Screening crystals of space group P3m1 for a chosen effective hole mass

Using GLLB-SC in GPAW, we calculate the effective hole mass of 11 crystals of space group P3m1 one at a time until we find one that reaches 0.199 mₑ within 0.040 mₑ. The crystal structures used here had been relaxed beforehand with PBE. The table below gives the band gap of every candidate, taken from earlier calculations.

| candidate | band gap (eV) |
|---|---|
| ZrSiC2 | 1.4 |
| Pb8Te3Se4S | 1.8 |
| MgHg2SeS2 | 0.8 |
| Al3As2P | 2.5 |
| Al2GaSb3 | 0.8 |
| CdPbS2 | 2.6 |
| HfSi5C6 | 1.9 |
| Zn7HgS8 | 2.8 |
| Al2InP3 | 2.4 |
| ZnCd2TeSe2 | 1.1 |
| YAl3Ga2N6 | 3.4 |

For crystals of space group P3m1, earlier results suggest that the band gap and the effective hole mass tend to rise together: a larger band gap mostly comes with a larger effective hole mass. This helps us choose among the candidates.

1. The search opens with YAl3Ga2N6, whose calculated effective hole mass is 1.266 mₑ.
2. As the last result is too high, we pick HfSi5C6, whose band gap of 1.9 eV is smaller, and find 0.717 mₑ.
3. This is too high, so a crystal with a smaller band gap is chosen next: ZnCd2TeSe2, with a band gap of 1.1 eV. It gives 0.218 mₑ.

This crystal thus meets the target of 0.199 mₑ within the tolerance, and the search is complete after three runs.